Searching crystals of space group P3m1 for a target maximum zone-centre phonon frequency without LO shift

Which of 13 crystals of space group P3m1 has a maximum zone-centre phonon frequency without LO shift of 763 cm⁻¹, within 20 cm⁻¹? We calculate the maximum zone-centre phonon frequency without LO shift one candidate at a time with PBE in VASP 6.6.1.

We start from the mean atomic mass, already known for all candidates:

```
candidate    mean atomic mass (u)
YAl3N4                       28.2
Al2Sb4As3P3                  71.6
AlCuO2                       30.6
ZnCd2SeS2                    72.2
MgHgO2                       64.2
CaZn2HgS4                    62.5
Zn6Te2Se3S                   76.4
HgSnAsN                     102.1
MgZrSeC                      51.6
Pb2SbCl                     142.9
Zn2TeSe                      84.3
YAl3Ga2N6                    32.8
ScAlAs2                      55.4
```

The choice of candidates follows earlier results for crystals of space group P3m1, in which those with a higher mean atomic mass mostly show a lower maximum zone-centre phonon frequency without LO shift.

Our first calculation, for Al2Sb4As3P3, yields 475 cm⁻¹. Too low, so we pick YAl3Ga2N6, with a lower mean atomic mass of 32.8 u, and get 804 cm⁻¹. We need a lower result, so we take MgZrSeC, with a higher mean atomic mass of 51.6 u. The calculation gives 761 cm⁻¹. The search therefore ends with this crystal as the one we are looking for.